Using MACE with MACE-MPA-0, we searched for the biaxial strain in the (10-10) plane that brought the density of SnPb (R-3m) to 8.867 g/cm³, within a tolerance of 0.020 g/cm³. Only the settings -3, -1.5, 0, +1.5 and +3 % were available for the calculations.

A first calculation was performed at -3 % and yielded 9.235 g/cm³.

The result was too high, so the next setting was taken on the side indicated by the relation that stretching a crystal usually lowers its density. -1.5 % was then calculated, giving 9.156 g/cm³.

A straight line through the last two runs reached the target at about +4.0 %. The nearest available setting, +3 %, gave 8.873 g/cm³.

This value fell within the tolerance, so the search was concluded after three runs.